The aim here is to find, among 8 crystals of the CsCl type, one with a Fermi velocity of 2.557 ×10⁵ m/s to within 0.100 ×10⁵ m/s. Each candidate is calculated in turn using OFR2 in VASP 6.6.1. Each candidate's volume per atom has been calculated before, and the values are gathered here.

| candidate | volume per atom (Å³) |
|---|---|
| GaCo | 11.350 |
| VCu | 12.487 |
| AlRu | 13.185 |
| AuSn | 21.258 |
| VRh | 13.713 |
| MnNi | 11.980 |
| VRu | 13.198 |
| CuPd | 13.032 |

Earlier results for crystals of the CsCl type show that those with a larger volume per atom mostly have a higher Fermi velocity, which helps guide the choice here.

Our first calculation, for AlRu, yields 5.664 ×10⁵ m/s.

That is too high, so we turn to a crystal with a smaller volume per atom: MnNi, whose volume per atom is 11.980 Å³. It gives 3.302 ×10⁵ m/s.

The last two results, joined by a straight line, suggest a volume per atom of about 11.600 Å³. The closest remaining match is GaCo, with 11.350 Å³, giving 2.599 ×10⁵ m/s.

That settles it: this is the crystal the search set out to find.